Wanted is the share of In replaced by Au at which the distance to the site's neighbours of InSe (R3m) comes to 2.6285 Å, give or take 0.0050 Å. The answer comes from calculations with rVV10 in the unnamed plane-wave code. Runs are possible only at 0, 7.14, 12.5 and 25 %.

The search begins at 0 %, which gives 2.7351 Å. At the extreme setting of the first run, the value is too high. This leaves settings on one side only. The search moves to 12.5 %. It gives 2.6378 Å. The direction was right, but the step was too small. The next run is at 25 % and gives 2.6253 Å. This is within the tolerance of the target. The search ends with three runs in total.

All runs are listed below in the order they were made.

| share replaced (%) | mean distance to neighbours (Å) |
|---|---|
| 0 | 2.7351 |
| 12.5 | 2.6378 |
| 25 | 2.6253 |